# Locating the biaxial strain in the (0001) plane at which Si5PbC6 (P3m1) attains a required density

This section describes a search for the biaxial strain in the (0001) plane at which the calculated density of Si5PbC6 (P3m1) equals 5.30 g/cm³ within 0.02 g/cm³. All runs used PBE as implemented in VASP. Runs are available at -3.6, -2.4, -1.2 and 0 % and at no other settings.

At 0 %, the calculated value is 4.97 g/cm³. Because stretching a crystal usually lowers its density, a result that is too low points towards −2.4 %. The calculation at that setting gives 5.18 g/cm³.

A linear estimate based on the last two points places the target near −3.8 %. We therefore ran at −3.6 %, the closest setting available, and obtained 5.29 g/cm³. With the target of 5.30 g/cm³ now matched within the tolerance, the search ends after three runs.